Using PBE in GPAW, we search for the share of Si replaced by Sn at which the maximum zone-centre vibration frequency of Si (diamond) equals 321.16 cm⁻¹ to within 5.00 cm⁻¹. We should keep in mind that runs are possible only at 0, 12.5, 62.5, 75 and 100 %.

Starting at 75 %, we obtain 304.54 cm⁻¹. That lies below the target. With only one run we do not yet know which way to move, so we add a run at 100 %, which yields 175.96 cm⁻¹. The direction was wrong, so we move to the other side, to 12.5 %, and find 470.50 cm⁻¹. Fitting a straight line to the last two points, we expect the target at about 57 %, so the next run is at 62.5 %, the nearest available setting. It yields 317.77 cm⁻¹. The result therefore lies close enough to the target of 321.16 cm⁻¹, and we stop after four runs.

All of the runs described above appear in the table below, which keeps them in the order in which they were made.

```
share replaced (%)  max. vibration at Γ (cm⁻¹)
75                                      304.54
100                                     175.96
12.5                                    470.50
62.5                                    317.77
```